Crystals of space group P-3m1 with a specified formation energy

This section searches 9 crystals of space group P-3m1 for a formation energy of -2.524 eV/atom within 0.090 eV/atom, calculating one candidate after another with PBE in VASP.

The mean nearest-neighbour distance of each candidate is known from earlier calculations and is listed below.

| candidate | mean nearest-neighbour distance (Å) |
|---|---|
| NaCu4S4 | 2.3121 |
| SrZrAl2O6 | 1.9380 |
| BaSr2MgSn2O8 | 2.0921 |
| CuAu2Pt3Sn6 | 2.7466 |
| Ge2PbSe3 | 2.8904 |
| ZnPtSe2 | 2.6645 |
| MgMnTe2 | 2.9406 |
| CaNb2Pb3O9 | 2.1222 |
| ReMoP2 | 2.4473 |

Rule from earlier results, limited to crystals of space group P-3m1: a larger mean nearest-neighbour distance mostly goes with a higher formation energy. This rule guides the choice.

The first run, on CuAu2Pt3Sn6, yields -0.350 eV/atom. The result exceeds the target. The next candidate has a smaller mean nearest-neighbour distance: CaNb2Pb3O9 (2.1222 Å), giving -2.153 eV/atom. A straight line through the last two results puts the target at a mean nearest-neighbour distance of about 1.9937 Å. Of the crystals left, SrZrAl2O6 comes nearest, with 1.9380 Å, and gives -2.930 eV/atom. From a straight line through the two latest results, the mean nearest-neighbour distance sought is about 2.0342 Å, so BaSr2MgSn2O8, whose mean nearest-neighbour distance of 2.0921 Å is nearest among those remaining, is calculated next. It gives -2.219 eV/atom. The closest result, -2.219 eV/atom, belongs to BaSr2MgSn2O8. According to the results and the rule that guided the search, the wanted crystal should have a mean nearest-neighbour distance of at least 1.9380 Å and at most 2.0921 Å. Since no untried candidate lies in this range, the search ends here, after four runs.